### An effective electron mass to order: picking from crystals of space group F-43m

Which of 9 crystals of space group F-43m has an effective electron mass of 3.5 mₑ, within 0.1 mₑ? To find out, the effective electron mass is calculated with PBEsol in CP2K 2026.2, one candidate at a time. Earlier calculations supply one number per candidate, the minimum direct gap:

| candidate | minimum direct gap (eV) |
|---|---|
| Cd4SiSnO8 | 0.4 |
| ZnGa4CdO8 | 1.9 |
| LaTiAlGeO6 | 2.7 |
| SiCO4 | 6.2 |
| ZnIn4CdO8 | 1.0 |
| CsLiCrO4 | 2.9 |
| KBaNbPbO6 | 1.1 |
| LaTiAlSnO6 | 2.1 |
| MgAl4HgO8 | 2.4 |

Among crystals of space group F-43m, a larger minimum direct gap has mostly gone with a larger effective electron mass in earlier results, and the search uses this to pick candidates.

1. The search starts with Cd4SiSnO8, whose effective electron mass turns out to be 0.2 mₑ.
2. The result lies below the target. We move to a crystal with a larger minimum direct gap, CsLiCrO4 (2.9 eV), and get 3.5 mₑ.

That is close enough to the target to end the search, after two runs, with this crystal.